The task is to find a crystal among 9 crystals of four elements whose shear modulus is 18.53 GPa. A deviation of 3.00 GPa is allowed. We calculate one candidate after another with SevenNet-0+D3(BJ) in SevenNet 0.13.0.

The volume per atom of each candidate was calculated earlier. The next table gives these values.

| candidate | structure | volume per atom (Å³) |
|---|---|---|
| Li6LaYBi4 | P2/m | 22.512 |
| GaInCu2O4 | P-3m1 | 12.491 |
| Ti2SiGeO8 | Imm2 | 9.595 |
| SiGeSn2O8 | Pmmm | 10.648 |
| HfSn3SeS7 | Pm | 22.287 |
| Ru2SnSeS2 | Pc | 17.357 |
| Mg2Zn3Cd2Te7 | R3m | 31.315 |
| LaZnSbO | P4/nmm | 20.827 |
| Ba3ZrPb2O9 | P-3m1 | 15.829 |

Among crystals of four elements, a larger volume per atom mostly goes with a lower shear modulus. This is known from earlier results. It guides the choice of candidates.

First comes Ru2SnSeS2. The calculated shear modulus is 25.53 GPa. The last result is too high. We therefore try LaZnSbO, whose volume per atom of 20.827 Å³ is larger. This gives 23.23 GPa. Too high. We move to a larger volume per atom and choose HfSn3SeS7 (22.287 Å³). The result is 17.22 GPa. The value agrees with 18.53 GPa within the tolerance. So this crystal is the one we wanted.